Progress on finding the biaxial strain in its plane that gives ZnH2O2 (single layer) the wanted minimum direct gap

Our aim was to locate the biaxial strain in its plane at which ZnH2O2 (single layer) has a minimum direct gap of 2.275 eV, allowing a deviation of 0.006 eV, and we did this through a series of PBE calculations in ABINIT 10.8.3. The structures used here were relaxed beforehand with PBEsol. The set of settings we were able to run comprises 0, +0.5, +1 and +2 % and nothing else.

Our starting point was +2 %, where the calculation gave 2.361 eV. After the first run, made at an extreme of the range, came out too high, the direction of the search was fixed, and the following run at +1 % produced 2.305 eV. The last two runs, joined by a straight line, point to about +0.46 %. At +0.5 %, the nearest setting we could use, the calculation gave 2.276 eV. That is close enough to the target of 2.275 eV, and no further runs were needed.